Finding the biaxial strain in the (110) plane that gives SiC (zinc blende) a target band gap

The task is to find the biaxial strain in the (110) plane at which SiC (zinc blende) has a band gap of 1.23 eV, to within 0.01 eV. The calculations use LDA in FLEUR. Before these calculations, the structures had been relaxed with PBEsol, which is not the method used for the values here. The available settings are 0, +1, +2 and +3 %, and no others can be used for a run.

We begin with 0 %, which gives 1.31 eV. The first run used a setting at one end of the range, and its value came out too high. That leaves only settings on one side, so the next run uses +2 %, which gives 1.15 eV. Drawing a straight line through the last two points, we expect the target at about +1.0 %. At +1 %, the nearest setting we can use, the result is 1.23 eV. With this, we are within the tolerance of the target, and no further runs are needed.